## Finding the pressure that gives VGaPb2O6 (P4/mmm) a set lattice parameter c

The question is which pressure brings the lattice parameter c of VGaPb2O6 (P4/mmm) to 7.82 Å, within 0.01 Å. Each run uses PBE in Quantum ESPRESSO. The search is limited to runs at 0, 4, 8 and 12 GPa.

The search starts at 0 GPa and gets 7.90 Å. The current value is too high. As pressure usually shortens the lattice parameters, the search steps to 8 GPa and obtains 7.76 Å.

On a straight line through the last two points, the target lies at about 4.6 GPa. A run at the nearest setting, 4 GPa, gives 7.83 Å. The result lies within tolerance, and the search is complete after three runs.